**Matching a required degree of spin polarisation near the Fermi level within a set of crystals of two elements**

The task: among 8 crystals of two elements, find one with a degree of spin polarisation near the Fermi level of 42.0 %, give or take 4.0 %. Each candidate is calculated separately with LDA, using GPAW. The structures used here were relaxed beforehand with PBE+D3(BJ). For every candidate the mean atomic mass is already known. Here it is:

```
candidate  structure  mean atomic mass (u)
MoBr3       P6_3/mcm                 83.92
CoI2          P4/mmm                104.24
TiCl3            R-3                 38.55
VTe2       CdI2 type                102.05
VCl3             R-3                 39.32
FeTe          P4/nmm                 91.72
TiBr3            R-3                 71.89
CuCl2      CdI2 type                 44.82
```

This trend holds for crystals of two elements in earlier results: a higher mean atomic mass mostly comes with a lower degree of spin polarisation near the Fermi level. It helps us decide which candidate to try.

1. The first candidate is TiCl3. Its degree of spin polarisation near the Fermi level comes out as 97.1 %.
2. Since the result exceeds the target, the next candidate has a higher mean atomic mass. This is MoBr3 (83.92 u), which gives 44.1 %.

That matches the target of 42.0 %, so the search ends with this crystal.